Screening films that contain iridium for a target surface energy

Using SevenNet-l3i5 in SevenNet, we calculate the surface energy of one candidate after another from 12 films that contain iridium until one comes within 0.060 J/m² of 2.723 J/m².

Previous calculations provide the mean nearest-neighbour distance of each candidate, and the table below gathers them together.

| candidate | crystal structure | film | mean nearest-neighbour distance (Å) |
|---|---|---|---|
| MgIr2Si(110) | Heusler | 4.2 Å | 2.439 |
| CoNiIrSi6(100) | I4mm | 3.8 Å | 2.287 |
| IrSi(001) | Pnma | 6.3 Å | 2.373 |
| LiBeCuIr(110) | F-43m | 5.9 Å | 2.368 |
| IrRu(110) | P4/mmm | 5.7 Å | 2.719 |
| Al3CuIr(11-20) | P3m1 | 4.2 Å | 2.479 |
| CoIr(11-20) | R-3m | 5.3 Å | 2.432 |
| CoIrSi4(11-20) | R-3m | 7.7 Å | 2.330 |
| LiIr(11-20) | WC type | 4.0 Å | 2.507 |
| TaMnAlIr(110) | F-43m | 4.3 Å | 2.484 |
| CoIrSi2(001) | P2_1 | 13.7 Å | 2.334 |
| PtIrSi2(010) | P2_1/m | 3.5 Å | 2.360 |

Within films that contain iridium, earlier calculations suggest that a larger mean nearest-neighbour distance usually comes with a higher surface energy. That tendency guides which candidate is tried next.

The search begins with Al3CuIr(11-20), for which the calculation gives 1.426 J/m². That is too low, so the next candidate is a crystal with a larger mean nearest-neighbour distance: IrRu(110), whose mean nearest-neighbour distance is 2.719 Å. It gives 2.714 J/m². This crystal is therefore the one we were looking for, and no further candidates need checking.